The aim was to find which of 10 films that contain aluminium had an electron affinity of 4.142 eV, within 0.050 eV. The electron affinity was calculated with r2SCAN in VASP for one candidate at a time.

The table below gives the mean nearest-neighbour distance of every candidate, as known from previous calculations.

```
candidate         crystal structure    film  mean nearest-neighbour distance (Å)
AlB3P2N2(010)                    Cm   6.1 Å                                1.648
Al2Si2O7(001)                  C2/c   4.4 Å                                1.622
AlGa2As2P(010)                 Imm2  11.9 Å                                2.384
Al5AsP4(100)                   Imm2   3.9 Å                                2.293
Al4SbAs3(010)                    Cm   6.2 Å                                2.466
AlGaIn3P5(11-20)                R3m   6.1 Å                                2.412
AlGaSbAs(11-20)                 R3m   6.3 Å                                2.495
Al3AsPN(11-20)                 P3m1   7.3 Å                                2.100
AlGa2InP4(010)                   Cm   3.9 Å                                2.310
AlGaIn4N6(010)                   Cm  10.2 Å                                1.981
```

Earlier work on films that contain aluminium had shown a general tendency for a larger mean nearest-neighbour distance to accompany a larger electron affinity, and the search followed this tendency.

1. For Al5AsP4(100), the first candidate, the calculated electron affinity was 3.631 eV.
2. The value lay below the target, so the search moved to a larger mean nearest-neighbour distance. For AlGaSbAs(11-20), with 2.495 Å, the calculation gave 4.816 eV.
3. A linear estimate based on the last two results gave a mean nearest-neighbour distance of about 2.380 Å. The candidate AlGa2As2P(010), with 2.384 Å, was closest and resulted in 4.174 eV.

This crystal satisfied the requirement of 4.142 eV, and the search closed after three runs.